Finding a wanted volume per atom among crystals of the NiAs type

We search 8 crystals of the NiAs type for one with a volume per atom of 10.2 Å³, within 0.1 Å³. Each candidate is calculated in turn with RPBE in VASP. For guidance, the table below gives the known mean atomic mass of each candidate.

| candidate | mean atomic mass (u) |
|---|---|
| TaN | 97.5 |
| CrN | 33.0 |
| MoN | 55.0 |
| HfN | 96.2 |
| GaN | 41.9 |
| SiC | 20.0 |
| TiN | 30.9 |
| ZrGe | 81.9 |

For crystals of the NiAs type, earlier results suggest that the mean atomic mass and the volume per atom tend to rise together. That helps in choosing which candidate to try. We start with TiN, which gives 9.8 Å³. Too low, so we pick a higher mean atomic mass. For GaN, with 41.9 u, we get 10.2 Å³. This is the crystal we were after, which ends the search after two runs.